In this part I wanted to find out which of 14 lithium-doped crystals that contain zinc has a change in volume per atom of 0.623 %, within 0.080 %. I calculated the change in volume per atom for one candidate at a time with r2SCAN in VASP 6.6.1.

Earlier calculations give the distance to the site's neighbours for every candidate. I list them below.

| candidate | crystal structure | defect | mean distance to neighbours (Å) |
|---|---|---|---|
| BaZnSbF | P4/nmm | Li-doped, cell of 32 atoms | 2.78 |
| ZnGeN2 | R-3m | Li-doped, cell of 28 atoms | 2.24 |
| Cs2MgZnF6 | Fm-3m | Li-doped, cell of 40 atoms | 2.26 |
| Mg3ZnO4 | Pm-3m | Li-doped, cell of 32 atoms | 2.14 |
| MgZn2O3 | P3m1 | Li-doped, cell of 36 atoms | 1.99 |
| MgZnSe2 | R-3m | Li-doped, cell of 28 atoms | 2.74 |
| ZnHgTeS | R3m | Li-doped, cell of 28 atoms | 2.55 |
| YZn | CsCl type | Li-doped, cell of 32 atoms | 3.15 |
| ZnO | wurtzite | Li-doped, cell of 36 atoms | 1.97 |
| Zn3Cd3SeS5 | Cm | Li-doped, cell of 24 atoms | 2.47 |
| ZnCu | CsCl type | Li-doped, cell of 32 atoms | 2.54 |
| ZnCd3S4 | P-43m | Li-doped, cell of 32 atoms | 2.43 |
| ZnSiN2 | R-3m | Li-doped, cell of 28 atoms | 2.20 |
| ZnCd3Se4 | P-43m | Li-doped, cell of 32 atoms | 2.54 |

Among lithium-doped crystals that contain zinc, a larger distance to the site's neighbours mostly goes with a larger change in volume per atom, according to earlier results. This helped me decide which candidate to try. The first candidate I calculated was Li-doped ZnGeN2, and its change in volume per atom came out as −0.743 %. Because the result was too low, I looked for a larger distance to the site's neighbours and chose Li-doped BaZnSbF at 2.78 Å. I got 0.246 %. To bring the result up, I went to Li-doped YZn, which has a larger distance to the site's neighbours (3.15 Å). Its result was 0.637 %. This crystal matches the target of 0.623 % within the tolerance, which ended my search.